Finding a crystal with a wanted maximum zone-centre phonon frequency without LO shift among crystals of space group R3m

Target: a maximum zone-centre phonon frequency without LO shift of 357.9 cm⁻¹, within 20.0 cm⁻¹, among 11 crystals of space group R3m. Candidates are computed one by one using SevenNet-l3i5+D3(BJ) in SevenNet 0.13.0. The mean atomic mass is already known for all candidates:

```
candidate    mean atomic mass (u)
Cd2AsI                        107
Cd2AsCl                        84
ZnSiN2                         30
Cd3Hg4Se3S4                   107
Cd2AsBr                        95
LuScO3                         54
GePbAs2                       107
InSe                           97
Mg4Cd3Se3S4                    57
In5AsP4                        77
KYI2F2                         70
```

Following earlier results for crystals of space group R3m, in which a higher mean atomic mass mostly came with a lower maximum zone-centre phonon frequency without LO shift, the choice is made accordingly.

First up is Cd2AsCl: 217.0 cm⁻¹. Since the value is too low, we pick KYI2F2 with its lower mean atomic mass (70 u) and obtain 464.3 cm⁻¹. A linear estimate from the last two results points to a mean atomic mass near 76 u, so we take In5AsP4 (77 u), the nearest remaining, and get 344.7 cm⁻¹. This lies close enough to the target of 357.9 cm⁻¹, which makes this crystal the answer.